One candidate at a time, rVV10 calculations in the unnamed plane-wave code give the minimum direct gap of 9 sheets that contain germanium, until one reaches 1.10 eV within 0.03 eV. Earlier calculations provide the mean nearest-neighbour distances below for the candidates.

```
candidate	form	mean nearest-neighbour distance (Å)
InGe2SbS5	2 layers	2.69
Al2Ge2Se5	single layer	2.69
Ge2BrN	single layer	2.20
GeSe	2 layers	2.59
Ge3As2P	single layer	2.44
GeBi2Te4	2 layers	3.07
GeS	4 layers	2.48
ScGe2SbS5	single layer	2.67
GeSnF4	2 layers	2.02
```

Among sheets that contain germanium, a larger mean nearest-neighbour distance has mostly gone with a smaller minimum direct gap in earlier results. The search uses this as a guide.

The minimum direct gap of Al2Ge2Se5, the first candidate, comes out as 1.04 eV. Too low, so we move to a smaller mean nearest-neighbour distance: ScGe2SbS5, with 2.67 Å, gives 0.96 eV. ScGe2SbS5 takes the result further from the target, contrary to expectation from its mean nearest-neighbour distance. Other factors matter, and the search continues. Since the value falls short of the target, GeSe follows, with a smaller mean nearest-neighbour distance (2.59 Å) and a result of 1.08 eV. This lies within tolerance, so this crystal is the one sought.